### Tuning the mean nearest-neighbour distance of CoGeBi2O6 (R3) by varying the biaxial strain in the (0001) plane

This search looked for the biaxial strain in the (0001) plane that gave CoGeBi2O6 (R3) a mean nearest-neighbour distance of 1.9948 Å, within 0.0007 Å. The mean nearest-neighbour distance was calculated with LDA, using VASP. Runs were possible only at the settings -2.25, -1.5, -0.75 and 0 %, so the calculations were limited to these values.

A first run was made at 0 %. It gave 1.9995 Å. At this point the value was too high. From physics, stretching a crystal usually moves its atoms apart. Following this, -1.5 % was run next and gave 1.9903 Å. The last two runs, joined by a straight line, pointed to about -0.77 %. Since the nearest available setting was -0.75 %, the run was made there. It gave 1.9947 Å. As this was close enough to 1.9948 Å, the search was finished.